The Debye temperature of Ga5AsP4 (Cm) as a function of share of P replaced by N

At which share of P replaced by N does the Debye temperature of Ga5AsP4 (Cm) reach 475 K, within 5 K? I answer this question with calculations using PET-MAD-S 1.6 in UPET. Calculations are available only at the following settings: 25, 50, 75 and 100 %.

The run at 50 %, with which I began, gives 455 K. That is too low, but from one point alone I cannot tell which direction raises it. I therefore tried 100 % and obtained 527 K. Drawing a straight line through the two most recent points, I expect the target at about 64 %. The nearest setting I can use is 75 %, giving 472 K. This meets the target of 475 K within the tolerance, which concludes the search.